Our target is a maximum atomic spin moment of 2.7 μB, within 0.2 μB, among 11 crystals of three elements. Candidates are calculated one at a time with PBE+U in VASP 6.6.1.

We start from the volume per atom values of the candidates, which earlier calculations have already provided.

```
candidate          volume per atom (Å³)
Ba3EuF8 (P4mm)                    18.02
Fe2SiO4 (Pnma)                    11.42
Co2TcO4 (Imma)                    11.32
Eu3SiGe (Cmmm)                    30.19
ZnCo5O8 (F-43m)                    9.64
EuAg3Pd2 (P6_322)                 19.35
Eu2FeF6 (Cmce)                    16.16
Mn3PF12 (Im-3m)                   15.68
Mn2Ni3O8 (C2/m)                   10.18
Gd3Ge4Sn (P-62c)                  23.57
Gd2Rh9B6 (P6/mmm)                 13.76
```

Earlier results for crystals of three elements show that those with a larger volume per atom mostly have a larger maximum atomic spin moment, and we use this to guide the choice among them.

1. We begin with Eu2FeF6, whose maximum atomic spin moment comes out at 6.7 μB.
2. The result exceeds the target, which points to a smaller volume per atom. We therefore take ZnCo5O8 (9.64 Å³) and obtain 2.6 μB.

That result lies within the tolerance, which makes this crystal the one sought. The search took two runs in total.